# Pressure as a control of the minimum direct gap in NaBr (rock salt)

We determine the pressure at which the minimum direct gap of NaBr (rock salt) reaches 6.527 eV, within 0.030 eV, using G0W0@LDA calculations in ABINIT. All structures used here were relaxed beforehand with r2SCAN. Calculations are available only at 0, 1.5, 3 and 6 GPa.

We begin at 3 GPa, which gives 6.890 eV. This is above the target, and a single run does not show which way to move, so a second run is made at 6 GPa. It gives 7.160 eV. A straight line through the last two runs reaches the target at about -1.0 GPa. The nearest available setting, 0 GPa, gives 6.545 eV. This result lies within the tolerance, which ends the search after three runs.